To find the biaxial strain in the (0001) plane that gives Al3B3SbP2N3 (P31m) a volume per atom of 12.37 Å³ (within 0.02 Å³), I ran UPET 0.3.1 with PET-OMat-S at several settings. The calculations can only be done at -0.75, 0, +0.75 and +1.5 %, so those are the values to pick from.

At 0 %, the result was 12.55 Å³. The value so far is too high. We know that stretching a crystal usually gives it more volume. So I tried -0.75 % next. It gives 12.38 Å³. This lies within the tolerance of the target. The search took two runs.